**Searching crystals of space group C222 for a crystal with a target band gap**

This search looks through 12 crystals of space group C222 for a band gap of 2.70 eV, within 0.20 eV. I ran r2SCAN calculations in GPAW for one candidate after another. Before these calculations, I relaxed all structures with PBE.

The table below lists the mean atomic mass of each candidate, which was already known.

```
candidate      mean atomic mass (u)
Ta2NbSi6                         69
Al8Cu2PtIr                       61
Ta2NbGe6                         99
HfTiNb2Ge8                       83
GeC2O6                           21
ZrGe3O8                          36
AlGa2In3As4P2                    73
ZrHf3O8                          63
ZrSi3O8                          25
Al3In3As4P2                      66
ZrTi3O8                          30
Ta2WGe6                         109
```

For crystals of space group C222, earlier results show that a higher mean atomic mass mostly goes with a smaller band gap, and I choose the next candidate on that basis.

I began with HfTiNb2Ge8, whose band gap I calculated as 0.00 eV. Since the value falls short of the target, I took ZrTi3O8, whose mean atomic mass is lower at 30 u. The result was 2.65 eV. That matches the target of 2.70 eV within the tolerance, so this is the crystal I was after.